# Finding a crystal of a chosen mean nearest-neighbour distance among crystals that contain cadmium

Which of 10 crystals that contain cadmium has a mean nearest-neighbour distance of 2.3681 Å, within 0.0200 Å? Candidates are calculated one after another with HSE06, run in VASP 6.6.1.

Listed below is the mean atomic mass of each candidate, known beforehand.

| candidate | structure | mean atomic mass (u) |
|---|---|---|
| CdSe | rock salt | 95.69 |
| AlCdAgTe3 | Cm | 105.01 |
| HgCdTe2 | P4/mmm | 142.05 |
| ZnCdPbSe3 | P3m1 | 103.65 |
| CdS | zinc blende | 72.23 |
| AlCd2CuTe4 | I-42m | 103.22 |
| CdP2 | Pna2_1 | 58.12 |
| MgZnCd2Te4 | Pm | 103.11 |
| GaInCd4Ag2Se8 | Amm2 | 92.61 |
| CdCuAgI4 | I-4 | 113.06 |

Earlier results for crystals that contain cadmium show that those with a higher mean atomic mass mostly have a larger mean nearest-neighbour distance. This was used to guide the choice.

The search starts with HgCdTe2, for which a mean nearest-neighbour distance of 3.0345 Å is obtained. The result is too high, so a crystal with a lower mean atomic mass is taken next: CdP2, with 58.12 u. It gives 2.2970 Å. From a straight line through the two latest results, a mean atomic mass of about 66.21 u is expected to meet the target. CdS, with 72.23 u, is nearest among the remaining ones. Result: 2.5507 Å. The search ends without a match. From the results so far and the rule of the search, the wanted crystal should have a mean atomic mass between 58.12 u and 72.23 u, but none of the untried candidates falls in that range. The closest result was that of CdP2, at 2.2970 Å.